## Which pressure gives TaVO5 (I4mm) the wanted minimum direct gap

The task was to set the pressure so that TaVO5 (I4mm) had a minimum direct gap of 1.73 eV, within 0.02 eV. Calculations with GLLB-SC in GPAW 26.7.0 answered it. A prior relaxation with PBEsol supplied the crystal structures. The answer had to come from runs at 0, 4, 8 and 16 GPa. Those were the only settings allowed.

The first run was at 4 GPa. It gave 1.42 eV. This was too low. With one run only, the direction was unknown. A run at 16 GPa gave 1.73 eV. That met the tolerance. The search was over after two runs.